Calculations with PBEsol in VASP are used to determine the biaxial strain in the (0001) plane at which LaLuO3 (P3m1) reaches an in-plane stress of −2.8 GPa, allowing a deviation of 0.5 GPa. Calculations are available only at -2, -1, +1 and +2 %, so the answer can be given only in terms of these settings.

The first setting tried is +1 %, which gives 2.6 GPa. The present value is too high. Given that more stretching needs more tensile stress, the appropriate step is towards −2 %, and the run at that setting returned −5.9 GPa.

From a straight line through the last two results, the target should be reached at about −0.9 %, and the run at the nearest available setting, −1 %, yields −2.8 GPa. This lies within the tolerance of the target, and the search therefore ends here.

The complete sequence of runs set out above is given in the table below, from the first calculation to the last.

```
strain (%)  in-plane stress (GPa)
1                             2.6
−2                           −5.9
−1                           −2.8
```